## Finding the strain along [001] under uniaxial stress that gives PbTe (rock salt) a chosen uniaxial stress

The aim is to find the strain along [001] under uniaxial stress at which PbTe (rock salt) has a uniaxial stress of -1.49 GPa, to within 0.30 GPa. Each trial setting is calculated with r2SCAN using GPAW. Runs are available at -2.4, -1.2, +1.2 and +2.4 % and at no other settings.

The first run, at -2.4 %, gives -3.24 GPa. The value obtained so far is too low. Since more stretching needs more tensile stress, the next run uses +1.2 %, which gives 1.28 GPa. Drawing a straight line through the last two points puts the target near -1.0 %. We run the closest available setting, -1.2 %, and obtain -1.50 GPa. The result is close enough to the target of -1.49 GPa, and no further runs are needed.

Below is a summary of all runs described in this section, in the order in which they were carried out.

| strain (%) | uniaxial stress (GPa) |
|---|---|
| -2.4 | -3.24 |
| 1.2 | 1.28 |
| -1.2 | -1.50 |